The question for Si2Ge3Sn5 (Cm) is at which biaxial strain in the (001) plane its volume per atom reaches 29.54 Å³, within 0.03 Å³. We answer it with PET-OMat-S calculations in UPET. It is worth keeping in mind that the runs are limited to a fixed set of settings, namely -0.5, 0, +0.5 and +1 %.

The search begins at 0 %, where the value is 29.13 Å³.

As stretching a crystal usually gives it more volume, and the present value is too low, the search moves towards +1 %. With this setting we obtain 29.52 Å³. This agrees with the target within the tolerance, which concludes the search.